Biaxial strain in the (100) plane needed for a chosen mean nearest-neighbour distance in VCoO4 (Cmmm)

For VCoO4 (Cmmm), I need the biaxial strain in the (100) plane that brings the mean nearest-neighbour distance to 1.855 Å, within 0.002 Å. The runs use PET-MAD-S 1.6 in UPET. My choice is limited to -2, -1, 0, +1 and +2 %.

The first run, at 0 %, gives 1.867 Å. Current result: too high. Because stretching a crystal usually moves its atoms apart, the next setting is -1 %. It gives 1.855 Å. That meets the target of 1.855 Å, and I end the search.